### Tuning the mean nearest-neighbour distance of Ti2NbMoO8 (C222) by biaxial strain in the (001) plane

The biaxial strain in the (001) plane is sought at which the mean nearest-neighbour distance of Ti2NbMoO8 (C222) comes to 1.964 Å, within 0.001 Å. The mean nearest-neighbour distance is calculated with r2SCAN in VASP 6.6.1. Given: calculations can be carried out at -4.5, -3, -1.5 and 0 % and at no intermediate or further setting.

First result, at 0 %, is 1.968 Å.
It is known that stretching a crystal usually moves its atoms apart. With the value too high, the search moves to −3 %, which gives 1.964 Å.
That meets the target of 1.964 Å within the tolerance, so no further run is needed.